The target is a mean nearest-neighbour distance of 1.4331 Å ± 0.0010 Å for C (single layer). The required biaxial strain in its plane is found from GFN1-xTB runs in tblite 0.8.0. The accessible settings are restricted to -1, -0.5, 0, +0.5 and +1 %.

A first calculation at -1 % yields 1.4043 Å. With the value too low, the next step follows from physics: stretching a crystal usually moves its atoms apart. Hence -0.5 %, giving 1.4114 Å. A linear estimate from the last two runs points to about +1.03 %. We run the nearest setting, +1 %, and obtain 1.4327 Å. This is within tolerance, and the search ends.

Runs are summarized below in the sequence in which they were carried out.

```
strain (%)  mean nearest-neighbour distance (Å)
-1                                       1.4043
-0.5                                     1.4114
1                                        1.4327
```